At which biaxial strain in the (110) plane does the mean nearest-neighbour distance of Ta3Nb2Ru5 (P4/mmm) reach 2.649 Å, within 0.004 Å? Calculations with PBEsol in VASP can answer this. Runs were possible at a fixed set of settings only. These were -3, -2, -1 and 0 %.

At 0 %, the calculation gives 2.700 Å.

The search tries −2 % next and gets 2.649 Å. The reason for this choice is simple. The value was too high, and stretching a crystal usually moves its atoms apart.

That is within the tolerance, and the search ends.